Setting biaxial strain in the (001) plane to reach a chosen band gap in V2O5 (P2_1/m)

At which biaxial strain in the (001) plane does the band gap of V2O5 (P2_1/m) reach 1.32 eV, within 0.02 eV? This is determined here through LDA calculations in CP2K. Only the settings -2.4, -1.2, 0, +1.2 and +2.4 % are accessible to the calculations.

The search begins at +2.4 %, which gives 1.25 eV.
An extreme setting was used for the first run, and the resulting value fell short of the target. The remaining settings all lie on one side of it. Of these, 0 % came next and gave 1.40 eV.
A linear estimate from the last two results places the target near +1.3 %. At +1.2 %, the closest setting available, the value is 1.32 eV.
This meets the target within the tolerance. The search concludes after three runs.